Our task is to locate the share of W replaced by Fe that brings the lattice parameter a of W (bcc) to 3.14 Å, within 0.02 Å, by means of SevenNet-l3i5 calculations in SevenNet. Only the settings 0, 25, 50, 75 and 100 % may be used for runs. Intermediate values are not accessible.

A first calculation at 50 % gives a value of 2.97 Å. Because the value is too low and its dependence on the setting is not yet known, a second run follows at 100 %. It gives 2.84 Å. The value has moved the wrong way, so the next setting, 0 %, lies on the other side. It gives 3.19 Å. From a linear estimate based on the last two runs, the target should be reached at about 14 %. The run at 25 %, the nearest possible setting, gives 3.13 Å. This value is close enough to 3.14 Å, and the search is complete after four runs.